Progress report: searching films with (11-20) faces for a given electron affinity

My aim is a crystal among 15 films with (11-20) faces with an electron affinity of 3.203 eV, give or take 0.060 eV. I run PBEsol calculations in GPAW for one candidate after another.

The table below gives the mean nearest-neighbour distance of each candidate, as known from earlier calculations.

```
candidate         crystal structure   film  mean nearest-neighbour distance (Å)
CdPbSeS(11-20)                  R3m  4.0 Å                               2.5697
GaAs(11-20)                wurtzite  8.0 Å                               2.4368
AlIn2AsP2(11-20)               P3m1  4.1 Å                               2.4213
InN(11-20)                 wurtzite  3.5 Å                               2.0507
AlInAs2(11-20)                  R3m  6.2 Å                               2.4935
MgCdTe2(11-20)                 P3m1  4.6 Å                               2.7291
MgZn2CdS4(11-20)               P3m1  9.8 Å                               2.3286
CdGeN2(11-20)                  P3m1  8.2 Å                               1.9194
Al2PN(11-20)                    R3m  6.9 Å                               1.9762
Si3C(11-20)                    P3m1  8.4 Å                               1.9917
CaLiGaAs2(11-20)               P3m1  4.2 Å                               2.5099
Al2CS(11-20)                    R3m  6.9 Å                               1.9982
Si3Ge2C(11-20)                 P3m1  3.6 Å                               2.0835
Ge2SnSe2S(11-20)               P3m1  4.0 Å                               2.5274
ZnCd2Te3(11-20)                P3m1  6.7 Å                               2.6769
```

To choose the next candidate, I relied on earlier results for films with (11-20) faces: in these, a larger mean nearest-neighbour distance mostly comes with a smaller electron affinity.

First I calculated CdPbSeS(11-20), and the electron affinity is 3.439 eV. The value is above the target. I therefore chose ZnCd2Te3(11-20), with its larger mean nearest-neighbour distance of 2.6769 Å, and got 3.680 eV. The rule of thumb failed for ZnCd2Te3(11-20), whose result moved away from the target. The mean nearest-neighbour distance alone does not settle it, so the search continues. Since the result is too high, I moved to MgCdTe2(11-20), whose mean nearest-neighbour distance is larger at 2.7291 Å. The result is 3.201 eV. This crystal is the one that matches the target of 3.203 eV, so the search is complete.